## Tuning the maximum atomic spin moment of Mn4Ni3Pd (Im-3m) by pressure

At which pressure does the maximum atomic spin moment of Mn4Ni3Pd (Im-3m) come to 2.90 μB, within 0.01 μB? We answer this with calculations using LDA in FLEUR. We restrict the calculations to the settings 0, 4, 8 and 12 GPa, since the setup admits no others.

The first run, at 0 GPa, gives 2.97 μB.

An extreme setting opens the search, and its result exceeds the target. The remaining candidates therefore all lie on one side. The protocol now runs 8 GPa and records 2.83 μB.

A straight line through the last two runs reaches the target at about 4.0 GPa. The nearest available setting is 4 GPa, and it gives 2.90 μB.

With this result inside the tolerance around the target of 2.90 μB, the search concludes after three runs.